# Silver-doped crystals: selection by change in volume per atom

Which of 15 silver-doped crystals has a change in volume per atom of −0.999 %, within 0.200 %? To answer this, the change in volume per atom is calculated for one candidate at a time with MACE-MPA-0 in MACE. Earlier calculations give the distance to the site's neighbours of each candidate, as listed below.

```json
[
  {"candidate": "Al2CdTe4", "crystal structure": "I4_1/amd", "defect": "Ag-doped, cell of 28 atoms", "mean distance to neighbours (Å)": 2.7769},
  {"candidate": "IrRu", "crystal structure": "R-3m", "defect": "Ag-doped, cell of 32 atoms", "mean distance to neighbours (Å)": 2.7585},
  {"candidate": "FePdSi4", "crystal structure": "R-3m", "defect": "Ag-doped, cell of 24 atoms", "mean distance to neighbours (Å)": 2.6125},
  {"candidate": "Hf2CuAuSi4", "crystal structure": "P-4m2", "defect": "Ag-doped, cell of 32 atoms", "mean distance to neighbours (Å)": 2.6814},
  {"candidate": "HfSiO4", "crystal structure": "Cmmm", "defect": "Ag-doped, cell of 24 atoms", "mean distance to neighbours (Å)": 2.1673},
  {"candidate": "ZnMoO4", "crystal structure": "P2/c", "defect": "Ag-doped, cell of 24 atoms", "mean distance to neighbours (Å)": 2.2624},
  {"candidate": "MgZn3Cd2O6", "crystal structure": "P3m1", "defect": "Ag-doped, cell of 36 atoms", "mean distance to neighbours (Å)": 2.2823},
  {"candidate": "Al5Ni2", "crystal structure": "P6_3/mmc", "defect": "Ag-doped, cell of 28 atoms", "mean distance to neighbours (Å)": 2.6000},
  {"candidate": "SiO2", "crystal structure": "P4_2/mnm", "defect": "Ag-doped, cell of 24 atoms", "mean distance to neighbours (Å)": 2.0062},
  {"candidate": "Ta3Ru", "crystal structure": "P4/mmm", "defect": "Ag-doped, cell of 32 atoms", "mean distance to neighbours (Å)": 2.8292},
  {"candidate": "YNi2Si2", "crystal structure": "I4/mmm", "defect": "Ag-doped, cell of 25 atoms", "mean distance to neighbours (Å)": 2.4912},
  {"candidate": "Pb6Te2SeS3", "crystal structure": "P2/m", "defect": "Ag-doped, cell of 24 atoms", "mean distance to neighbours (Å)": 3.1861},
  {"candidate": "MgMnTe2", "crystal structure": "P-4m2", "defect": "Ag-doped, cell of 32 atoms", "mean distance to neighbours (Å)": 2.8171},
  {"candidate": "CuSn", "crystal structure": "NiAs type", "defect": "Ag-doped, cell of 32 atoms", "mean distance to neighbours (Å)": 2.7927},
  {"candidate": "Li", "crystal structure": "hcp", "defect": "Ag-doped, cell of 72 atoms", "mean distance to neighbours (Å)": 2.9381}
]
```

Earlier results for silver-doped crystals show that those with a larger distance to the site's neighbours mostly have a smaller change in volume per atom, and this guides the choice.

1. First in line is Ag-doped Ta3Ru. Its calculated change in volume per atom is 0.493 %.
2. A larger distance to the site's neighbours is needed after this high result, and Ag-doped Li, at 2.9381 Å, is calculated next, giving −0.934 %.

With this value inside the tolerance, the search is complete after two runs.